To find the thickness of a film with (001) faces that gives MgO (rock salt) a band gap of 3.789 eV within 0.009 eV, I ran LDA calculations in GPAW. We can only run the calculations at 6.2, 8.3, 10.4 and 12.5 Å.

The first run, at 12.5 Å, gives 3.810 eV.

With the first run at the limit of the range giving a value that was too high, every remaining setting lies on one side of it. Next in line was 10.4 Å, which gave 3.783 eV. That meets the target: at 10.4 Å the value is 3.783 eV, after two runs.